## Finding the pressure that gives AlGaAsP (Pmc2_1) the wanted lattice parameter a

Our goal here: a lattice parameter a of 3.971 Å for AlGaAsP (Pmc2_1), within 0.002 Å, by choosing the right pressure. All runs are done with GFN1-xTB in tblite. Calculations are limited to this set: 0, 0.5, 1, 1.5 and 2 GPa.

At 1.5 GPa, our first calculation gives 3.944 Å. We know that pressure usually shortens the lattice parameters. With the current value too low, that points towards 1 GPa, and the run there gives 3.952 Å. A linear estimate from the last two runs points to about -0.19 GPa. We take 0 GPa, the closest available setting, and get 3.972 Å. That is close enough to 3.971 Å, and the search ends after three runs.